## Matching a chosen Debye temperature within crystals of space group P-3m1

Which of these 14 crystals of space group P-3m1 comes to a Debye temperature of 313.1 K within 20.0 K? Candidates are taken one at a time, with SevenNet-l3i5+D3(BJ) calculations in SevenNet.

Values of mean nearest-neighbour distance already calculated for the candidates:

```json
[
  {"candidate": "CeCuSnH", "mean nearest-neighbour distance (Å)": 2.17},
  {"candidate": "ScAlCu2O4", "mean nearest-neighbour distance (Å)": 1.89},
  {"candidate": "CeCuSiH", "mean nearest-neighbour distance (Å)": 2.11},
  {"candidate": "Ba3Hf2SnO9", "mean nearest-neighbour distance (Å)": 2.26},
  {"candidate": "AlGaCu2O4", "mean nearest-neighbour distance (Å)": 1.89},
  {"candidate": "ScAl2InO6", "mean nearest-neighbour distance (Å)": 1.93},
  {"candidate": "YScAl2O6", "mean nearest-neighbour distance (Å)": 1.92},
  {"candidate": "CaMg2Sb2", "mean nearest-neighbour distance (Å)": 2.91},
  {"candidate": "ScGaCu2O4", "mean nearest-neighbour distance (Å)": 1.89},
  {"candidate": "GaInCu2O4", "mean nearest-neighbour distance (Å)": 1.91},
  {"candidate": "YGa2InO6", "mean nearest-neighbour distance (Å)": 2.01},
  {"candidate": "CaMg2N2", "mean nearest-neighbour distance (Å)": 2.21},
  {"candidate": "CaMg2Bi2", "mean nearest-neighbour distance (Å)": 2.98},
  {"candidate": "Mg2GeO4", "mean nearest-neighbour distance (Å)": 1.86}
]
```

As a guide: in earlier results for crystals of space group P-3m1, a larger mean nearest-neighbour distance usually came with a lower Debye temperature. The calculation for Mg2GeO4, the first candidate, gives 599.9 K. Above target, hence a candidate with a larger mean nearest-neighbour distance: Ba3Hf2SnO9, with 2.26 Å, giving 478.9 K. The last two results, joined by a straight line, point to a mean nearest-neighbour distance of about 2.81 Å. Running CaMg2Sb2 (2.91 Å), the nearest remaining, gives 248.1 K. Search ended with nothing in range. To reach 313.1 K, the crystal would need a mean nearest-neighbour distance somewhere between 2.26 Å and 2.91 Å, judging by the results so far and the rule we have followed. No untried candidate falls there. Best result: 248.1 K, for CaMg2Sb2.